Exercise: which of 11 crystals that contain phosphorus has a band gap of 0.91 eV, within 0.06 eV? The band gap is calculated with r2SCAN+D3(BJ) in VASP, one candidate at a time. The structures had been relaxed beforehand with a different method, PBE.

Known beforehand is the mean atomic mass of every candidate:

```
candidate    structure  mean atomic mass (u)
Al3Ga3As4P2     Pmn2_1                    54
AlGa3In3P7         R3m                    57
Ga5AsP4             Cm                    55
GaInAsP           Pmm2                    73
Al5In3As2P6         C2                    51
In2AsP          Pmn2_1                    84
AlGa3PN3          P3m1                    39
Ga5As4P            R3m                    68
Al3AsP2          I-4m2                    36
Al4AsP3            R3m                    34
Al3Ga3As4P2      P-4m2                    54
```

Earlier results for crystals that contain phosphorus show mean atomic mass and band gap mostly moving in opposite directions: a higher mean atomic mass, a smaller band gap. The next candidate is chosen accordingly.

Candidate 1 is Ga5AsP4, which gives 1.72 eV. Too high, so the next pick has a higher mean atomic mass: GaInAsP, 73 u, giving 0.49 eV. The last two results, on a straight line, meet the target at a mean atomic mass of about 67 u. Nearest among those left: Ga5As4P, 68 u, giving 0.81 eV. To bring the value up, we choose a lower mean atomic mass. AlGa3In3P7 has 57 u and gives 1.08 eV. After four runs, the search for 0.91 eV stops without a match. The results and the search rule require a mean atomic mass between 57 u and 68 u, and none of the remaining candidates lies in that interval. The nearest value found was 0.81 eV, for Ga5As4P.